# Selecting among single layers by their effective electron mass

The question addressed here is which of 9 single layers reaches an effective electron mass of 0.239 mₑ, allowing a deviation of 0.020 mₑ. Candidates were calculated singly with r2SCAN in VASP. All calculations start from structures relaxed with PBEsol. Earlier calculations provide the band gap for every candidate, as given in the following table.

```
candidate    band gap (eV)
HfSn3Se6S2           0.592
GaInS2               2.586
ZnSn3O4              2.951
Zr3HfSe6S2           0.731
Sn2TeSe              0.675
Bi4Sb2S9             0.954
Bi4Sb2Te3S6          0.918
MgZnSn6O8            3.050
Pb3ICl5              3.349
```

For single layers, earlier results indicate that the effective electron mass is mostly larger where the band gap is larger. The choice of candidates follows this tendency.

1. A first calculation on Bi4Sb2Te3S6 yields 0.164 mₑ.
2. The value lies below the target. Bi4Sb2S9, whose band gap is larger at 0.954 eV, is therefore calculated next and gives 0.166 mₑ.
3. The next candidate is ZnSn3O4, selected for its larger band gap of 2.951 eV, since the previous value was too low. Its result is 0.793 mₑ.
4. The next candidate is GaInS2, selected for its smaller band gap of 2.586 eV, since the previous value was too high. Its result is 0.237 mₑ.

This crystal meets the target within the tolerance and is the one sought.